Calculations with PBEsol, run in SIESTA 5.4.2, were set up to find the strain along [001] under uniaxial stress at which the band gap of LaLuAl2O6 (I-42m) reached 3.453 eV, give or take 0.020 eV. The atomic positions and cells came from an earlier relaxation with PBE. Only a fixed set of settings was available for the simulations: 0, +1.2, +2.4 and +3.6 %.

The first run, at 0 %, gave 3.784 eV.
Since the first run, at one end of the settings, had landed too high, the remaining candidates all lay on one side of it. The calculation at +1.2 % followed and returned 3.678 eV.
A straight line through the last two runs reached the target at about +3.7 %. The nearest available setting was +3.6 %, which gave 3.455 eV.
With that, the target of 3.453 eV was met, and the search stopped.

All of these runs are collected in the following table, in the order they were carried out.

```
strain (%)  band gap (eV)
0                   3.784
1.2                 3.678
3.6                 3.455
```